## Strain along [111] under uniaxial stress needed for a target mean nearest-neighbour distance in Cu (fcc)

Cu (fcc): vary strain along [111] under uniaxial stress until the mean nearest-neighbour distance is 2.5117 Å (tolerance 0.0008 Å). Calculated with PBEsol using Quantum ESPRESSO. Runs are available only at 0, +0.8, +1.6 and +2.4 %.

Start at +1.6 %. Result: 2.5066 Å. To see which way to go from a value that is too low, run at +0.8 %. It gives 2.5117 Å. Result 2.5117 Å at +0.8 %, within tolerance. Search ends.